A search among point defects in crystals that contain sulfur for a given change in volume per atom: progress report

Which of the 10 point defects in crystals that contain sulfur reaches a change in volume per atom of -1.1 %, within 0.2 %? We answer this by calculating candidates one at a time with SOGGA in VASP 6.6.1. Earlier calculations already give the distance to the site's neighbours for every candidate. These values are collected here.

| candidate | crystal structure | defect | mean distance to neighbours (Å) |
|---|---|---|---|
| HgS | zinc blende | 12.5% Cl | 2.83 |
| Cd3HgS4 | P-43m | Cu-doped, cell of 32 atoms | 2.27 |
| CuCSN | R3m | 12.5% Co | 1.84 |
| Zn3Cd2Se4S | R3m | Mg-doped, cell of 40 atoms | 2.47 |
| CsMo3S3 | P6_3/m | Ti-doped, cell of 28 atoms | 2.64 |
| CuInS2 | I-42d | 10% Cd | 2.51 |
| AlAg2BS4 | I-4 | Zn-doped, cell of 40 atoms | 2.28 |
| V5S4 | I4/m | Sn-doped, cell of 27 atoms | 2.62 |
| BeS | zinc blende | 12.5% Br | 2.43 |
| Ta3S5 | P1 | Cl-doped, cell of 32 atoms | 2.49 |

Earlier results for point defects in crystals that contain sulfur show that those with a larger distance to the site's neighbours mostly have a larger change in volume per atom. We use this to guide the choice of candidates.

A first run for BeS with 12.5% Br yields 3.2 %.

Since the value is too high, we picked CuCSN with 12.5% Co, which has a smaller distance to the site's neighbours of 1.84 Å. The result is -1.1 %.

With this value inside the tolerance, the search is complete and this crystal is the answer.